## Search over thickness of a film with (10-10) faces for a target mean nearest-neighbour distance in TaW2 (CdI2 type)

For TaW2 (CdI2 type), the goal is a mean nearest-neighbour distance of 2.7313 Å within 0.0040 Å, and the thickness of a film with (10-10) faces that gives it is sought through EAM calculations in LAMMPS 22 Jul 2025. Runs are possible at 3.9, 7.9, 11.8 and 15.8 Å only, so the answer has to be one of these settings.

The first run, at 3.9 Å, gives 2.6574 Å. With the first setting already at the limit of the range and its result too low, every remaining candidate lies on one side. Next in line is 11.8 Å, with a result of 2.7243 Å. The direction was right, the distance not. At 15.8 Å, further on, the result is 2.7331 Å. Here the target of 2.7313 Å is met within the tolerance, after three runs in total.